**Matching a target change in volume per atom within cadmium-doped crystals**

Among 11 cadmium-doped crystals we look for a crystal whose change in volume per atom is 1.0 % to within 0.1 %. Each candidate is calculated separately with HSE06, using the unnamed plane-wave code.

Values of distance to the site's neighbours, known from earlier calculations, are as follows for each candidate.

| candidate | crystal structure | defect | mean distance to neighbours (Å) |
|---|---|---|---|
| AlAgTe2 | I-42d | Cd-doped, cell of 32 atoms | 2.81 |
| WN | WC type | Cd-doped, cell of 36 atoms | 2.33 |
| ZnCu2GeTe4 | I-4 | Cd-doped, cell of 32 atoms | 2.79 |
| GeTe | R3m | Cd-doped, cell of 32 atoms | 3.08 |
| Mg2TaPt3 | P4/mmm | Cd-doped, cell of 24 atoms | 2.84 |
| MgAl2O4 | Cmcm | Cd-doped, cell of 70 atoms | 2.14 |
| Nb2GaC | P6_3/mmc | Cd-doped, cell of 32 atoms | 3.02 |
| ZnAg2I4 | Pmn2_1 | Cd-doped, cell of 28 atoms | 2.81 |
| ZrAg5 | P4/mmm | Cd-doped, cell of 24 atoms | 3.01 |
| Cs3K2AgSb2 | R-3m | Cd-doped, cell of 32 atoms | 2.72 |
| NbAlO4 | C2/m | Cd-doped, cell of 36 atoms | 2.19 |

For cadmium-doped crystals, earlier results suggest that a larger distance to the site's neighbours usually comes with a smaller change in volume per atom, so the choice follows that trend.

First, Cd-doped Cs3K2AgSb2 is calculated, with a change in volume per atom of 1.7 %.

The result is above the target. The next candidate should have a larger distance to the site's neighbours, and Cd-doped ZrAg5 (distance to the site's neighbours 3.01 Å) gives 0.6 %.

From a linear estimate, the target corresponds to a distance to the site's neighbours of roughly 2.90 Å. We therefore calculate Cd-doped Mg2TaPt3, whose distance to the site's neighbours of 2.84 Å is nearest to this, and obtain 1.0 %.

This crystal is the one sought, and the search ends.